### Dependence of the Fermi velocity of NbW (Cmmm) on the strain along [010] under uniaxial stress

This section determines the strain along [010] under uniaxial stress that brings the Fermi velocity of NbW (Cmmm) to 7.683 ×10⁵ m/s, to within 0.007 ×10⁵ m/s, using optB88-vdW as implemented in CP2K. Calculations are available only at the settings -1.5, -0.75, 0, +0.75 and +1.5 %.

The search begins at 0 %, where the result is 7.703 ×10⁵ m/s.

The first result exceeds the target. To learn which way the value changes, a second run is made at −1.5 %, and it yields 7.803 ×10⁵ m/s.

Moving the setting this way made the result worse, so the next run is placed on the other side, at +0.75 %, where it gives 7.684 ×10⁵ m/s.

This meets the target of 7.683 ×10⁵ m/s within the tolerance, and the search concludes after three runs.